Which biaxial strain in the (001) plane gives Mg3As2 (Pn-3m) a density of 3.137 g/cm³, within 0.005 g/cm³? Runs with r2SCAN in VASP 6.6.1 settle it. The available settings are 0, +0.8, +1.6 and +2.4 %, and no others.

The first run, at 0 %, gives 3.171 g/cm³. The value so far is too high. Since stretching a crystal usually lowers its density, the next setting is +1.6 %, which gives 3.102 g/cm³. A straight line through the last two results points to roughly +0.79 %. We take +0.8 %, the nearest setting available, and get 3.136 g/cm³. The result is close enough to 3.137 g/cm³, and the search ends here.